We are given 9 crystals that contain lithium. We look for one whose density equals 6.10 g/cm³ to within 0.10 g/cm³. Each candidate is calculated separately with r2SCAN in VASP 6.6.1.

We already have the mean atomic mass for each crystal. It is shown in the table.

| candidate | structure | mean atomic mass (u) |
|---|---|---|
| Cs2LiScCl6 | R-3m | 53.0 |
| Li3VO4 | I-42m | 17.0 |
| LiGaO2 | P6_3/mmc | 27.2 |
| LiIn5Se8 | F-43m | 86.6 |
| NaLiCO3 | C2/m | 15.0 |
| Li3NbO4 | I-43m | 22.2 |
| LiTiO3 | P4mm | 20.6 |
| LiNi6P4 | P-6m2 | 43.9 |
| Li4ZnP2 | R-3m | 22.2 |

For crystals that contain lithium, earlier results link the mean atomic mass to the density. A higher mean atomic mass mostly comes with a higher density. The search follows this trend.

Step 1: calculate Li3NbO4. The result is 4.00 g/cm³. That value is too low. A higher mean atomic mass should help, so we try LiNi6P4 (43.9 u). The result is 6.32 g/cm³. This is too high. So we choose a crystal with a lower mean atomic mass: LiGaO2, with 27.2 u. It gives 4.17 g/cm³. Step one is to fix the range. By the search rule and the results so far, the mean atomic mass of the wanted crystal lies between 27.2 u and 43.9 u. Step two is to compare the untried candidates with this range. No candidate falls within it. The closest result stays with LiNi6P4, at 6.32 g/cm³.